The minimum direct gap of In2SeS (P3m1) as a function of pressure

We want to find the pressure at which In2SeS (P3m1) has a minimum direct gap of 1.526 eV, to within 0.020 eV. The calculations use GLLB-SC in GPAW. For the structures, we relied on a prior relaxation with PBE+D3(BJ). Only the settings 0, 1.5, 3 and 6 GPa can actually be computed here.

At 0 GPa, the first result is 1.189 eV. We started at the edge of the range and landed too low. From here the search can only go one way, so we try 3 GPa. This gives 1.292 eV.

That step went the right way but not far enough, so we go further, to 6 GPa. It gives 1.521 eV. This is within the tolerance, and no further runs are needed.